At which strain along [100] under uniaxial stress does the volume per atom of NiO (P4_2/mmc) come to 9.597 Å³? The tolerance is 0.010 Å³. Runs are done with PBEsol in VASP. The available settings are -2, -1, 0, +1 and +2 %. No others can be run.

Run 1, at -1 %: 9.546 Å³.

Stretching a crystal usually gives it more volume. The value so far is too low. So 0 % is tried next. It gives 9.597 Å³.

This is within the tolerance. The search ends here.